We want the biaxial strain in the (001) plane at which MgAg (CsCl type) has a Fermi velocity of 12.58 ×10⁵ m/s. A tolerance of 0.02 ×10⁵ m/s is allowed. The runs use PBEsol in the unnamed code. The available settings are 0, +1.5, +3 and +4.5 %. No other values can be run.

First run: 0 %. Result: 12.71 ×10⁵ m/s. The first run used the setting at one end of the range, and its value came out too high. Only settings on one side remain, so +1.5 % is next. It gives 12.63 ×10⁵ m/s.

A straight line through the last two runs reaches the target at about +2.4 %. The nearest available setting is +3 %. It gives 12.58 ×10⁵ m/s. That is close enough to 12.58 ×10⁵ m/s. We stop here.